# Biaxial strain in the (001) plane and the in-plane stress of ZnGeN2 (Pna2_1)

Goal: find the biaxial strain in the (001) plane at which the in-plane stress of ZnGeN2 (Pna2_1) reaches -12.340 GPa, within 1.000 GPa. Calculations with PET-OMAD-S in UPET 0.3.1 are used to answer this. Available settings for the runs: -3, -1.5, +1.5 and +3 %, and no others.

First run at +1.5 %: 5.520 GPa. Current result is too high, and more stretching needs more tensile stress. That points to -1.5 %, which comes out at -6.169 GPa. From the last two runs, a linear estimate gives roughly -3.1 %. The closest setting that can be run is -3 %, and it yields -12.756 GPa. That is within tolerance, so the search stops here.

Below is the full list of runs, kept in the order in which they were done.

| strain (%) | in-plane stress (GPa) |
|---|---|
| 1.5 | 5.520 |
| -1.5 | -6.169 |
| -3 | -12.756 |